### Finding the thickness of a film with (001) faces at which NaF (rock salt) reaches a target band gap

To find the thickness of a film with (001) faces that gives NaF (rock salt) a band gap of 5.84 eV (within 0.01 eV), I ran a series of LDA calculations in Quantum ESPRESSO 7.5. Runs can be set up at 4.5, 6.8, 9 and 11.3 Å, but not at any setting other than these.

A first run at 9 Å comes out at 5.98 eV. That is too high, and from one run alone it is not clear which way to go, so a second run is made at 6.8 Å. It gives 5.92 eV.

That moved in the right direction but not far enough. Going further, to 4.5 Å, gives 5.84 eV. That is within tolerance of the target, so the search stops here.